Lattice parameter b of ZrFe3Mo3Si6 (Cmm2) as a function of pressure

This search uses SevenNet-0 in SevenNet 0.13.0 to find out at which pressure the lattice parameter b of ZrFe3Mo3Si6 (Cmm2) comes to 8.660 Å, within 0.030 Å. For this, the options are 0, 5, 10, 15 and 20 GPa, with nothing outside that list.

The search opens with a run at 0 GPa. The result is 9.127 Å.

10 GPa comes next, because the value is too high and pressure usually shortens the lattice parameters. This run gives 8.552 Å.

The target lies between the results at 0 GPa and 10 GPa, so the next run is at 5 GPa, between the two. It gives 8.645 Å.

After three runs, the target is met at 5 GPa, where the result is 8.645 Å.

For exactly 8.660 Å, interpolating between the runs gives a setting of about 4.84 GPa.